The search covers 10 films that contain yttrium. Its aim is an ionisation energy of 4.195 eV, within 0.060 eV. Each step is one calculation with PBE in VASP. The following table shows the band gap for each candidate. The values come from earlier calculations.

```
candidate         crystal structure                    film  band gap (eV)
YScInN3(11-20)                 P3m1                  10.1 Å          0.987
LuYBiAs(11-20)                  R3m                   4.2 Å          0.701
YTaO4(100)                    I-4m2                   4.0 Å          4.363
LiYNCl(11-20)                   R3m                   7.0 Å          1.893
La2LuYO6(010)                    Cm                   3.8 Å          2.845
Y2ScAlN4(11-20)                R-3m                   8.2 Å          0.485
YAl6In2N9(11-20)                  –  10 Å, Y at the surface          1.444
YScN2(010)                     C2/m                   5.0 Å          0.292
YCuTeO(11-20)                  P3m1                   8.0 Å          1.704
Y2O3(11-20)                   P-3m1                   9.2 Å          2.630
```

Among films that contain yttrium, a larger band gap mostly goes with a higher ionisation energy. This rule comes from earlier results. It is used to pick the next candidate.

The first candidate is La2LuYO6(010). Its ionisation energy comes out as 4.514 eV.

The value is too high. The search moves to a smaller band gap. For Y2O3(11-20), with 2.630 eV, the result is 4.191 eV.

The crystal matches the target within the tolerance. No further candidates are needed.